The question addressed is which pressure gives Cu3Pt (Cu3Au type) a density of 12.84 g/cm³ to within 0.04 g/cm³. The answer comes from a series of PW91 calculations in SIESTA. No runs can be made between the listed settings, which are 0, 3, 6, 9 and 12 GPa.

The initial run is made at 0 GPa and returns 12.44 g/cm³.

The latest result is too low. The next setting is taken from the side indicated by the fact that pressure raises the density, so the search proceeds to 3 GPa, where the value is 12.64 g/cm³.

A linear estimate based on the last two runs gives about 6.0 GPa, and the run at the nearest available setting, 6 GPa, results in 12.82 g/cm³.

The result is within the tolerance, so the workflow accepts it and stops the search.